Among 10 films that contain aluminium, we look for one whose ionisation energy is 4.89 eV, to within 0.03 eV. Each candidate is calculated in turn with PBEsol, using PySCF. All crystal structures were first relaxed with a different method, namely PBE, and then used in these calculations.

We begin from the band gap of the candidates, available from earlier calculations and listed below.

```
candidate           crystal structure                     film  band gap (eV)
Al3SbAs2(110)                       –  12 Å, Sb at the surface           0.47
InAlSb2(11-20)                    R3m                    4.5 Å           1.18
AlBSbAs(11-20)                    R3m                    3.9 Å           1.26
Al5SbAs3P(010)                   Imm2                    8.2 Å           0.68
Al5Sb2As3(110)                      –  10 Å, Sb at the surface           0.21
AlGa2SbP2(100)                  I-4m2                    4.1 Å           0.89
AlCuTe2(110)                    I-42d                    8.6 Å           0.95
AlAs(110)                           –  12 Å, As at the surface           0.97
AlIn4Sb3As2(11-20)                R3m                    6.8 Å           0.26
AlP(110)                  zinc blende                   13.6 Å           0.97
```

For films that contain aluminium, previous results indicate that the band gap and the ionisation energy tend to rise together, those with a larger band gap mostly having a higher ionisation energy. We use this to pick candidates.

Starting with AlP(110), we find an ionisation energy of 5.73 eV. Too high. Following the rule of thumb, we choose Al5Sb2As3(110), whose band gap of 0.21 eV is smaller, and find 4.68 eV. A straight line through the last two points meets the target at a band gap of about 0.36 eV. The nearest candidate left, AlIn4Sb3As2(11-20) with 0.26 eV, gives 4.82 eV. This is too low, so the next candidate should have a larger band gap: Al3SbAs2(110), with a band gap of 0.47 eV. It gives 4.71 eV. With Al3SbAs2(110) the value moved the wrong way. The band gap guides the search, but it does not decide everything, and we carry on. Since the value is too low, the next candidate is Al5SbAs3P(010), with a larger band gap of 0.68 eV. Its result is 4.88 eV. This crystal is therefore the one we were looking for.